We look for a crystal among 8 crystals of three elements whose density of states at the Fermi level is 0.338 states/eV per atom, to within 0.020 states/eV per atom. Each candidate is calculated in turn with LDA, using GPAW 26.7.0. Structural relaxation had been done separately, with rev-vdW-DF2, prior to the calculations reported here.

Each candidate's mean atomic mass, which is known beforehand, is given below.

| candidate | mean atomic mass (u) |
|---|---|
| CdGeSe2 (I4/mcm) | 85.75 |
| GeSnTe2 (Pmn2_1) | 111.63 |
| CdGeS2 (I4/mcm) | 62.29 |
| ZnCdO2 (P4/mmm) | 52.45 |
| CdGeTe2 (I4/mcm) | 110.06 |
| WPI (P-6m2) | 113.90 |
| VTeSe (P-3m1) | 85.84 |
| WBiI (P-6m2) | 173.24 |

Earlier results for crystals of three elements show that those with a higher mean atomic mass mostly have a higher density of states at the Fermi level. This guides the choice of the next candidate.

The search begins with ZnCdO2. Its calculated density of states at the Fermi level is 0.098 states/eV per atom.

The result lies below the target. We therefore move to a higher mean atomic mass and calculate CdGeSe2 (85.75 u), which yields 0.448 states/eV per atom.

To bring the value down, we go to a lower mean atomic mass. The candidate CdGeS2, at 62.29 u, gives 0.352 states/eV per atom.

This is within the tolerance: CdGeS2 has a value of 0.352 states/eV per atom.